**The band gap of crystals of space group P2_1/c and the closest match to a target**

The task is to find, among 12 crystals of space group P2_1/c, one with a band gap of 4.2 eV within 0.2 eV. Candidates are calculated one by one with PBEsol in the unnamed code.

For each candidate, the mean atomic mass is already available:

```
candidate,mean atomic mass (u)
LiNbO3,30
La2ScGaO6,49
PdIrGe2,111
IrAs2,114
MgInPO5,31
ZnP4,38
ZrHfO4,56
ZrS2,52
Ag2Te,114
Li2SeO4,22
AgSb2,117
SrTiGeO5,36
```

The search is guided by a trend seen in earlier results for crystals of space group P2_1/c: where the mean atomic mass is higher, the band gap is mostly smaller.

The first candidate is ZrS2, with a band gap of 0.5 eV. The result is too low. A crystal with a lower mean atomic mass follows, LiNbO3 at 30 u, and gives 3.4 eV. The last two results, joined by a straight line, call for a mean atomic mass near 24 u. Among those left, Li2SeO4 (22 u) is closest. It gives 4.2 eV. This crystal meets the target of 4.2 eV within the tolerance and is the one that was looked for.